To find where the minimum direct gap of ZrO2 (P4_2/nmc) comes to 4.843 eV, within 0.005 eV, we vary the biaxial strain in the (001) plane and calculate each setting with r2SCAN in Quantum ESPRESSO 7.5. Before these calculations, PBEsol relaxes the crystal structures. We can compute the crystal only at -1.5, -1, -0.5 and 0 %.

The first run, at 0 %, gives 4.772 eV.

The search starts at an extreme setting, and the value there is too low. That leaves only one direction to go. Setting -0.5 % comes next and yields 4.808 eV.

A linear estimate from the last two results points to about -0.99 %. We run the closest setting, -1 %, and get 4.840 eV.

The value falls inside the tolerance around the target, which ends the search after three runs.